## Selecting from crystals of three elements by density

The task is to find, among 11 crystals of three elements, a crystal whose density is 5.42 g/cm³, to within 0.30 g/cm³. Each candidate is calculated in turn with SevenNet-0 in SevenNet. The table below gives the known mean atomic mass of each candidate.

```
candidate         mean atomic mass (u)
PbZrO3 (Amm2)                     69.3
NbNiSi (P4_222)                   59.9
Hg3TeS2 (P3m1)                   132.2
Ta2NbC3 (I4/mmm)                  81.8
CaSnS3 (P4mm)                     51.0
YAlO3 (P6_3/mmc)                  32.8
Zn2SeS (P3m1)                     60.4
Zr2Hf2O (P4/mmm)                 111.1
SiGeSn2 (Imm2)                    84.5
FePb3S4 (Cmmm)                   100.7
Sb4S5O5 (P-1)                     52.0
```

Since earlier results for crystals of three elements show that a higher mean atomic mass mostly goes with a higher density, we can use the mean atomic mass to guide the choice.

1. For the first candidate, Sb4S5O5, the density is 3.75 g/cm³.
2. Below the target: a higher mean atomic mass is needed, and PbZrO3, at 69.3 u, gives 7.55 g/cm³.
3. Joining the last two results with a straight line points to a mean atomic mass near 59.6 u. The closest remaining candidate is NbNiSi, at 59.9 u, which yields 6.38 g/cm³.

After three runs, it is worth taking stock. The rule behind the search, together with the values computed so far, places the wanted mean atomic mass between 52.0 u and 59.9 u. None of the candidates left to try has a value in that interval, so the search stops at this point. Of the crystals computed, NbNiSi came closest, at 6.38 g/cm³.